This report tracks a search for the biaxial strain in the (0001) plane that brings the volume per atom of CrNiAs (P-62m) to 13.054 Å³ within 0.030 Å³, using MACE-MPA-0 in MACE. Only the settings -3.6, -2.4, -1.2 and 0 % are available for runs.

Starting at 0 % gives 13.459 Å³. The value so far is too high. Since stretching a crystal usually gives it more volume, the next run used −2.4 %, which gave 13.071 Å³. That lies within tolerance of the target of 13.054 Å³. The search ends after two runs.